The target is a formation energy of -0.892 eV/atom, within 0.040 eV/atom, among 9 crystals that contain niobium. We evaluate the candidates singly with revTPSS in VASP.

Each candidate already has a calculated mean nearest-neighbour distance, shown in the table.

```
candidate    structure  mean nearest-neighbour distance (Å)
Nb4Fe4Sb3As      P-43m                                2.518
NbN          rock salt                                2.222
NbAl              Cmmm                                2.803
Na2NbBiO6        Fm-3m                                2.181
NbRu         CsCl type                                2.726
NbRe2           I4/mmm                                2.721
TiNbCN             R3m                                2.158
Nb4Fe4SbAs3      P-43m                                2.466
NbMo         CsCl type                                2.776
```

Earlier results for crystals that contain niobium show that those with a larger mean nearest-neighbour distance mostly have a higher formation energy. This guides the choice of candidates.

1. Our first calculation, on Na2NbBiO6, returns -1.669 eV/atom.
2. The result falls short of the target. We therefore pick Nb4Fe4Sb3As, whose mean nearest-neighbour distance is larger at 2.518 Å, and obtain -0.353 eV/atom.
3. Since the value lies above the target, we choose a smaller mean nearest-neighbour distance and calculate NbN (2.222 Å), which gives -0.908 eV/atom.

This crystal is the one the search looks for, so it ends here.